Among 10 crystals of space group Pm-3n that contain molybdenum, a crystal with a density of states near the Fermi level of 0.42 states/eV per atom, within 0.02 states/eV per atom, was sought. Candidates were calculated one after another using PBEsol in the unnamed code. For each candidate, the mean atomic mass was known beforehand:

```
candidate,mean atomic mass (u)
AlMo3,78.7
GaMo3,89.4
IrMo3,120.0
PtMo3,120.7
Mo,96.0
OsMo3,119.5
AgMo3,98.9
Mo3Ge,90.1
NiMo3,86.6
TiMo3,83.9
```

Earlier results for crystals of space group Pm-3n that contain molybdenum showed that those with a higher mean atomic mass mostly had a higher density of states near the Fermi level. This guided the choice of candidates. Starting with PtMo3, the result was 1.02 states/eV per atom. To bring the value down toward the target, NiMo3 was taken next for its lower mean atomic mass of 86.6 u. The result was 1.05 states/eV per atom. The result for NiMo3 did not follow the rule of thumb and moved away from the target. Mean atomic mass was evidently not all that mattered, and further candidates were calculated. Since the last result exceeded the target, AlMo3 was tried next, as its mean atomic mass of 78.7 u was lower. It gave 0.42 states/eV per atom. This crystal met the tolerance, and the search ended with it. In total, three runs were made.